At which pressure does the minimum direct gap of SiGe (zinc blende) reach 2.089 eV, within 0.030 eV? Calculations with PBEsol+D3(BJ) in the unnamed plane-wave code are used to find out. Runs can be performed at 0, 2, 4 and 6 GPa and at no other settings.

Starting at 0 GPa, the calculation returns 1.870 eV. A value too low at the extreme setting leaves settings on one side only. Of these, 2 GPa comes next. Its result is 2.105 eV. The search ends here, after two runs. The result is within the tolerance.